### Finding the biaxial strain in the (0001) plane that gives MoSe2 (P6_3/mmc) a target band gap

At which biaxial strain in the (0001) plane does the band gap of MoSe2 (P6_3/mmc) come to 0.735 eV, within 0.007 eV? To answer this, WC calculations are run in Quantum ESPRESSO at several settings. Before these calculations, the structures had been relaxed with a different method, PBE+D3(BJ). Runs are available only at the following settings: -2, -1, 0, +1 and +2 %.

The search starts at 0 %, where the result is 0.688 eV. The value is too low. Since one run alone does not tell which direction raises it, a second run follows at +1 %, giving 0.667 eV. From the last two runs, a linear estimate puts the target at about −2.2 %. The run is made at −2 %, the nearest available setting, and gives 0.749 eV. The target falls between the results for −2 % and 0 %, so a setting between them is chosen next: −1 %, which gives 0.716 eV. The target of 0.735 eV lies between the results for −2 % and −1 %, which are neighbouring settings, but neither result is within the tolerance. The closest is −2 %, with 0.749 eV. A straight line between the two results reaches the target at about −1.6 %.